The band gap of 11 crystals that contain zinc is computed candidate by candidate at the r2SCAN level in GPAW until a value of 1.906 eV within 0.070 eV is obtained. Earlier calculations provide the mean nearest-neighbour distance of every candidate, and these values are collected below.

```
candidate,mean nearest-neighbour distance (Å)
K4ZnBi2 (C222_1),3.163
ZnCdHg3Te4Se (Cm),2.700
ZnIn2S4 (P-42m),2.382
ZnCdSe2 (I-42d),2.503
Mg3ZnTeSe2S (Amm2),2.530
KZnBi (P4/nmm),3.087
MgZn2O3 (P6_3mc),1.970
Mg3ZnO4 (P-6m2),2.009
Zn3CdSe2S2 (Cmm2),2.400
Mg3ZnS4 (P4/mmm),2.560
MgZn2HgSe4 (Pmm2),2.501
```

Among crystals that contain zinc, a smaller band gap has mostly been found together with a larger mean nearest-neighbour distance in earlier work. The selection is guided accordingly. Mg3ZnS4 is calculated first and gives 1.533 eV. Since this result is too low, a crystal with a smaller mean nearest-neighbour distance is selected next: Zn3CdSe2S2, with 2.400 Å, which gives 1.807 eV. A linear estimate from the last two results puts the target near a mean nearest-neighbour distance of 2.342 Å. The nearest remaining candidate, ZnIn2S4, with 2.382 Å, yields 1.951 eV. The target of 1.906 eV is thus met by this crystal, and no further candidates were examined.